## Search over pressure for a chosen band gap in KTi2BiO6 (Fm-3m)

Runs with GLLB-SC in GPAW 26.7.0 are used to locate the pressure at which the band gap of KTi2BiO6 (Fm-3m) equals 3.842 eV, within 0.009 eV. Structures: relaxed with r2SCAN before these calculations. Only the following settings are open for runs: 0, 2, 4, 6 and 8 GPa.

Run 1, at 8 GPa, gives 4.023 eV. The starting setting was the end of the available range, and its value was too high. The search can move in one direction only. Next: 4 GPa, giving 3.937 eV. The last two runs, joined by a straight line, put the target near -0.4 GPa. At 0 GPa, the nearest setting, the result is 3.845 eV. Search complete after three runs: 0 GPa, with 3.845 eV.